This section determines the biaxial strain in the (0001) plane for which the density of Al5Co2 (P6_3/mmc) is 4.16 g/cm³ within 0.01 g/cm³. All runs use MEAM in LAMMPS. Runs are available at 0, +0.8, +1.6 and +2.4 % and at no intermediate or further settings.

Starting at +2.4 %, the calculated value is 4.13 g/cm³. It is known that stretching a crystal usually lowers its density. With the current value too low, this points to +1.6 % as the next setting. The run gave 4.16 g/cm³. This meets the target within the tolerance. The search stops here, with two runs made in total.